**Finding the strain along [010] under uniaxial stress that gives TaNbCN (Pmm2) a chosen volume per atom**

Here the volume per atom of TaNbCN (Pmm2) should come out at 11.31 Å³, within 0.01 Å³. The unknown is the strain along [010] under uniaxial stress. We search for it with PBE runs in VASP. Only a fixed set of settings is allowed: 0, +1, +2 and +3 %.

We start at +3 %. The result is 11.43 Å³.

So far the value is too high. Since stretching a crystal usually gives it more volume, the search moves to +1 %. The result is 11.31 Å³. This meets the target of 11.31 Å³. We stop here.